Using PBE in VASP, we calculate the change in volume per atom of candidates from a set of 10 cadmium-doped crystals that contain gold, one at a time, until one lies within 0.08 % of 0.60 %. For each candidate, the distance to the site's neighbours is known from previous calculations:

```
candidate    crystal structure                                                                defect  mean distance to neighbours (Å)
AuPd                    P4/nmm                                            Cd-doped, cell of 32 atoms                             2.87
InCu4Au3Sn4               P4mm                                            Cd-doped, cell of 24 atoms                             2.94
Cu3Au               Cu3Au type                                            Cd-doped, cell of 32 atoms                             2.70
InAuTeSe                   R3m                                            Cd-doped, cell of 28 atoms                             2.83
K3Au3Sb2                  R-3m                                            Cd-doped, cell of 32 atoms                             2.80
Mg2Zn2AgAu               P-6m2                                            Cd-doped, cell of 36 atoms                             2.75
InAgAu3                   P3m1                                            Cd-doped, cell of 30 atoms                             3.09
LuInAu2                Heusler                                            Cd-doped, cell of 32 atoms                             2.99
NaAu2              cubic Laves                                            Cd-doped, cell of 24 atoms                             3.31
Mg3Au                 P6_3/mmc  Cd-doped, −0.8% biaxial strain in the (0001) plane, cell of 32 atoms                             2.97
```

The choice is guided by what earlier results show for cadmium-doped crystals that contain gold: where the distance to the site's neighbours is larger, the change in volume per atom is mostly smaller.

The first candidate is Cd-doped LuInAu2, and its change in volume per atom comes out as -0.14 %. That is too low, so we move to a crystal with a smaller distance to the site's neighbours: Cd-doped InAuTeSe, at 2.83 Å. It gives -0.91 %. The result for Cd-doped InAuTeSe breaks the rule of thumb, a reminder that the distance to the site's neighbours is not the only factor. The search continues. To bring the result up, we choose Cd-doped Cu3Au, whose distance to the site's neighbours of 2.70 Å is smaller. Its result is 0.65 %. Its value is close enough to 0.60 %, which makes it the crystal we wanted. The search took three runs.